### Finding the pressure that gives ReMoS4 (P-6m2) a chosen volume per atom

The goal is to find the pressure that gives ReMoS4 (P-6m2) a volume per atom of 16.54 Å³, within 0.03 Å³. Calculations with PBE+D3(BJ) in VASP 6.6.1 are used for this. Runs are possible only at the following settings: 0, 0.5, 1, 1.5 and 2 GPa.

The first calculation is at 0 GPa. The result is 17.02 Å³. So far the result is too high. Since pressure lowers the volume per atom, the next setting should be 0.5 GPa. The run with 0.5 GPa gives 16.85 Å³. A straight line through the last two runs reaches the target at about 1.41 GPa. The nearest available setting is 1.5 GPa. It gives 16.56 Å³. This result is within the tolerance of the target. The search ends here.